# Searching crystals of three elements for a target minimum direct gap

We search 12 crystals of three elements for one with a minimum direct gap of 9.751 eV, within 0.200 eV. Each candidate is calculated in turn with G0W0@PBE in VASP. The crystal structures were relaxed beforehand with PBE.

The mean atomic mass is already known for every candidate and is listed below.

| candidate | mean atomic mass (u) |
|---|---|
| Ti2SnO6 (C222) | 34.49 |
| AlBN2 (P-4m2) | 16.45 |
| Al4SbAs3 (R3m) | 56.81 |
| MgZnO2 (R3m) | 30.42 |
| HfSnO4 (F-43m) | 60.20 |
| GaAl3N4 (P-43m) | 25.84 |
| Ga4AsP3 (Amm2) | 55.84 |
| GaAl3As4 (P-43m) | 56.29 |
| CaZnF4 (P4/mmm) | 30.24 |
| SrTiO3 (Amm2) | 36.70 |
| Tl3SbS3 (R3m) | 118.73 |
| KBH4 (F-43m) | 8.99 |

In earlier results for crystals of three elements, a higher mean atomic mass usually came with a smaller minimum direct gap. The search makes use of this. We start with SrTiO3, which gives 3.986 eV. That falls short. A crystal with a lower mean atomic mass is next, namely KBH4 at 8.99 u, giving 9.627 eV. This crystal is the one we were looking for.